The aim is to find, among 10 crystals that contain lithium, one with a band gap of 3.8 eV (tolerance 0.2 eV). Candidates are calculated one by one using evGW@r2SCAN in VASP. Structures were taken as relaxed with r2SCAN prior to the calculations reported here.

Known values of mean atomic mass for all candidates:

```
candidate          mean atomic mass (u)
Li3Sb (I4/mmm)                     35.6
LiN3 (C2/m)                        12.2
Li3AlGa2O6 (Cm)                    23.6
Li9SbAs2 (Immm)                    27.8
Li3As (Fm-3m)                      23.9
LiAlS2 (P6_3/mmc)                  24.5
Li3Al2GaO6 (Cm)                    20.0
LiAlO2 (R3m)                       16.5
Li8GeSnO8 (Amm2)                   20.8
LiNbO2 (P6_3/mmc)                  33.0
```

For crystals that contain lithium, earlier results link a higher mean atomic mass to a smaller band gap in most cases, so candidates were chosen with this in mind. LiAlO2 is calculated first and gives 5.5 eV. To bring the value down, a candidate with a higher mean atomic mass is needed. Li3AlGa2O6, whose mean atomic mass is 23.6 u, gives 4.3 eV. Taking the last two results as points on a straight line places the target at a mean atomic mass near 26.6 u. With 27.8 u, Li9SbAs2 is the nearest remaining candidate. It gives 1.8 eV. Draw a straight line through the last two results. It reaches the target near a mean atomic mass of 24.4 u. The closest remaining candidate is LiAlS2 (24.5 u), and it gives 3.9 eV. As this is close enough to the target of 3.8 eV, no further crystals were examined.